We search 13 crystals that contain yttrium for a transverse speed of sound of 3.6 km/s, within 0.1 km/s, calculating one candidate at a time with PET-OMat-S in UPET.

Previous calculations supply the following values of volume per atom:

| candidate | volume per atom (Å³) |
|---|---|
| LuY3Ni4Sb4 (P-43m) | 21.146 |
| LiYS2 (R-3m) | 20.405 |
| YIn4N5 (I4/mmm) | 13.458 |
| Y2Sc3InN6 (C2/m) | 12.843 |
| YNiIr (Pma2) | 16.742 |
| YB6 (Pm-3m) | 9.837 |
| Y2ZnP2Br2 (R3m) | 28.084 |
| LaYNi2C4 (Pmm2) | 13.111 |
| Y3Sc4GaN8 (Pm) | 12.653 |
| YGaPt (P-62m) | 19.872 |
| Y3AlIn2N6 (P31m) | 16.142 |
| Y4AlGa3N8 (P3m1) | 14.851 |
| YGa9In2N12 (P1) | 12.948 |

Earlier results for crystals that contain yttrium show that those with a larger volume per atom mostly have a lower transverse speed of sound. This guides the choice among the candidates.

The calculation for Y3Sc4GaN8, the first candidate, gives 4.2 km/s. The last value is too high. A larger volume per atom points to Y3AlIn2N6, at 16.142 Å³, which gives 2.9 km/s. Based on a straight line through the last two values, the target lies at a volume per atom of approximately 14.263 Å³. The closest candidate not yet calculated is Y4AlGa3N8, at 14.851 Å³, and its result is 3.0 km/s. To raise the result, we choose YGa9In2N12, whose volume per atom of 12.948 Å³ is smaller. The calculation gives 3.6 km/s. Its value matches the target of 3.6 km/s within the tolerance, so this is the crystal the search looked for.